## Locating a wanted formation energy among crystals that contain sodium

This section seeks, among 15 crystals that contain sodium, a crystal whose formation energy equals −2.289 eV/atom to within 0.100 eV/atom, with each candidate calculated in turn using SevenNet-0 as implemented in SevenNet.

The mean nearest-neighbour distance of each candidate, known from earlier calculations, is listed in the following table.

```
candidate,structure,mean nearest-neighbour distance (Å)
NaCaO2,P4/mmm,2.389
NaSrP,P-62m,3.021
KNaSb2O6,R3,2.109
Na2TaNbS6,R3,2.392
NaCa2LaTi4O12,P-42m,2.068
NaTeH6O6F,R3,1.202
Ba2Na4SrCaBi4,C2/m,3.256
NaMnFeAs2,Cmme,2.517
NaPb2Se6I,Fm-3m,2.801
NaAg4Sn2,R-3m,2.894
NaLiAs2F12,R-3m,1.820
NaAu4Sb2,R-3m,2.861
NaPb2IO6,Fm-3m,2.139
NaMg4Sc,F-43m,3.163
Na3Ag2F5,Immm,2.370
```

For crystals that contain sodium, earlier results indicate that a larger mean nearest-neighbour distance mostly comes with a higher formation energy. This relation is used to direct the search.

The search opens with Na2TaNbS6, for which the formation energy comes to −0.913 eV/atom. Because the value exceeds the target, NaLiAs2F12 is tried next, since its mean nearest-neighbour distance of 1.820 Å is smaller. It returns −2.328 eV/atom. With this result, the crystal in question is identified as the one that was sought, after two runs in total.